The target is a band gap of 2.21 eV, with a tolerance of 0.08 eV, among 12 crystals that contain indium. Each candidate is calculated separately with r2SCAN in VASP 6.6.1. Before these calculations, the structures had been relaxed with PBE. The following list gives the mean atomic mass of each candidate, known in advance.

| candidate | mean atomic mass (u) |
|---|---|
| AlInAsP (Pmm2) | 62 |
| Al4Ga2InAs6P (Cm) | 60 |
| In4SbAsP2 (Pmm2) | 90 |
| In2SiGeO7 (Pm) | 40 |
| Ga3In4As7 (R3m) | 85 |
| ScGaInN3 (I4mm) | 45 |
| Sc3GaIn2N6 (P31m) | 43 |
| YSc2InN4 (R3m) | 44 |
| In4AsP3 (P-43m) | 78 |
| PrInPdO4 (I4mm) | 61 |
| Y3Sc4InN8 (Pm) | 42 |
| InB3Sb4 (Pm) | 79 |

Among crystals that contain indium, a higher mean atomic mass has mostly gone with a smaller band gap in earlier results, so the next candidate is chosen accordingly.

For Ga3In4As7, the first candidate, the result is 0.00 eV.

The last result lies below the target. Going to a lower mean atomic mass, the choice is Y3Sc4InN8 with 42 u, giving 0.89 eV.

That is too low, so the next pick has a lower mean atomic mass: In2SiGeO7, with 40 u. It gives 2.22 eV.

That matches the target within the tolerance, so the search stops with this crystal.